Tuning the volume per atom of CoNi2Si6 (Immm) through the biaxial strain in the (001) plane

For CoNi2Si6 (Immm), we look for the biaxial strain in the (001) plane that brings the volume per atom to 12.431 Å³, allowing a tolerance of 0.010 Å³. Each run is an LDA calculation in VASP. Only the following settings can be computed: -1.5, -1, -0.5 and 0 %.

We start with 0 % and obtain 12.514 Å³. We know that stretching a crystal usually gives it more volume. With the current value too high, this points to -1 % as the next setting, and the run there gives 12.361 Å³. A straight line through the last two runs reaches the target at about -0.54 %. The nearest setting available is -0.5 %, which gives 12.437 Å³. This value is close enough to the target, so the search is finished.